## Target band gap within a set of crystals that contain magnesium

We look for a crystal among 11 crystals that contain magnesium with a band gap of 1.40 eV, to within 0.20 eV. Each run covers one candidate, with r2SCAN in Quantum ESPRESSO 7.5. The structures used here had been relaxed with PBE.

The mean atomic mass is available for all candidates:

```
candidate                  mean atomic mass (u)
SrLi2MgP2O8 (P-3)                            23
MgZn2O3 (P6_3mc)                             34
SrMgZnN2 (P2/c)                              41
MgSc4ZnN4F4 (F-43m)                          29
MgSc2N2F2 (F-43m)                            26
MgZn2O3 (P3m1)                               34
Mg2SiO4 (P-3m1)                              20
RbMgF3 (cubic perovskite)                    33
Mg2PBr (P3m1)                                40
MgF2 (rutile)                                21
MgZn3O4 (Pm)                                 36
```

For crystals that contain magnesium, earlier results link a higher mean atomic mass mostly to a smaller band gap. The next candidate is chosen accordingly.

The first candidate is Mg2PBr, with a band gap of 2.38 eV. Above target. The next candidate, SrMgZnN2, has a higher mean atomic mass of 41 u and gives 1.41 eV. The target of 1.40 eV is met, and the search ends with this crystal.